### Selection among films that contain gallium by electron affinity

A crystal with an electron affinity of 3.8 eV within 0.1 eV is sought among 8 films that contain gallium. The calculations, performed one candidate at a time, employ rev-vdW-DF2 in CP2K. The crystal structures entering these calculations had been optimized with PBEsol. For each candidate, the band gap has been determined in earlier calculations. These values are collected below.

```
candidate         crystal structure    film  band gap (eV)
Al2GaAs2P(11-20)               P3m1   7.9 Å          1.150
Al2Ga3Sb4As(010)                 Cm   8.6 Å          0.680
GaInO3(001)                    C2/m  17.7 Å          0.571
AlGaIn3P5(010)                 Imm2   6.0 Å          0.306
Ga3AlN4(11-20)                 P3m1   4.7 Å          1.385
GaCuSe2(110)                  I-42d   4.0 Å          1.786
Ga2SeS2(010)                     Cc   9.8 Å          1.412
GaInS2(100)                  Pmn2_1   7.5 Å          1.335
```

As earlier results for films that contain gallium show, candidates whose band gap is larger usually have an electron affinity that is smaller. The search is steered by this trend.

For the first candidate, GaInS2(100), the calculation yields 4.5 eV.

With the result too high, GaCuSe2(110) is selected for its larger band gap (1.786 eV). Its calculated value is 3.9 eV.

Its result meets the target of 3.8 eV, so this is the crystal that was looked for.